**Finding the pressure that gives ZnHgSe2 (P3m1) the wanted density**

To find out at which pressure the density of ZnHgSe2 (P3m1) equals 7.06 g/cm³ within 0.02 g/cm³, a series of PBEsol runs was made in SIESTA. We only have calculations at 0, 1.5, 3 and 4.5 GPa, so those are the settings to choose from.

A first calculation at 0 GPa comes out at 6.91 g/cm³. The value so far is too low. Since pressure raises the density, the next setting to try is 1.5 GPa, which gives 7.07 g/cm³. This lands within the tolerance around the target of 7.06 g/cm³, so no further runs are needed. For exactly 7.06 g/cm³, interpolation between the runs suggests about 1.41 GPa.